The question was which of 15 crystals of the CsCl type has a phonon-limited resistivity at 300 K of 10.9 μΩ cm, to within 0.9 μΩ cm. I calculated the phonon-limited resistivity at 300 K for one candidate at a time with PBEsol in ABINIT 10.8.3.

The table below gives the Fermi velocity for each candidate, taken from earlier calculations.

| candidate | mean Fermi velocity (×10⁵ m/s) |
|---|---|
| ScRu | 5.3 |
| NaSr | 6.1 |
| LuAg | 6.3 |
| ZrOs | 9.4 |
| TaMo | 8.1 |
| WMo | 6.4 |
| VRe | 5.4 |
| SrCd | 5.7 |
| CaPd | 6.4 |
| LaMg | 3.7 |
| YRh | 4.9 |
| VMo | 6.9 |
| ScAg | 4.5 |
| CaCd | 7.0 |
| MgSc | 3.1 |

Past results for crystals of the CsCl type show the Fermi velocity and phonon-limited resistivity at 300 K moving in opposite directions for the most part, with a higher Fermi velocity generally meaning a lower phonon-limited resistivity at 300 K. That shaped the order of the search.

The first candidate was ZrOs, with a phonon-limited resistivity at 300 K of 4.0 μΩ cm. Being below the target, this pointed towards a lower Fermi velocity, so I took TaMo next, with a Fermi velocity of 8.1 ×10⁵ m/s, and got 4.1 μΩ cm. Since the result is below the target, I picked CaCd, whose Fermi velocity is lower, at 7.0 ×10⁵ m/s. It came out at 10.9 μΩ cm. So this is the crystal in question, and the search ended after three runs.